The question is which of 12 crystals that contain scandium reaches a maximum zone-centre phonon frequency without LO shift of 202 cm⁻¹, give or take 20 cm⁻¹. Each candidate gets its own PET-OMat-S calculation in UPET 0.3.1.

From earlier calculations we already know the mean nearest-neighbour distance for every candidate. The table lists them.

```
candidate,structure,mean nearest-neighbour distance (Å)
ScInSeS2,P2/m,2.59
BaSc2ZrO6,P4/mmm,2.16
Sc2Ga8Cu,P4/mmm,2.72
Na2ScBiSb,P4/nmm,3.10
ScAuTe2,P-3m1,2.97
Sc2HfN3,P-3m1,2.24
ScGaN2,P3m1,2.01
Sc2InN3,I4/mmm,2.24
ScAl,CsCl type,2.93
Sc7GaN8,C2/m,2.23
Sc2FeNiO6,R3,2.01
Sc2BeP2Te,P-6m2,2.37
```

For crystals that contain scandium, a larger mean nearest-neighbour distance has mostly gone with a lower maximum zone-centre phonon frequency without LO shift in earlier results, so that's a useful guide here. We start with Sc2FeNiO6, and its maximum zone-centre phonon frequency without LO shift comes out at 587 cm⁻¹. The value being too high, the search turns to ScInSeS2, which has a larger mean nearest-neighbour distance (2.59 Å). Its calculated value is 326 cm⁻¹. A straight line through the last two results puts the target at a mean nearest-neighbour distance of about 2.87 Å. The closest remaining candidate is ScAl, at 2.93 Å, and it gives 278 cm⁻¹. Too high. Next is Na2ScBiSb, whose mean nearest-neighbour distance is larger at 3.10 Å, and it gives 191 cm⁻¹. This one meets the target of 202 cm⁻¹ within the tolerance, which makes it the crystal we were after.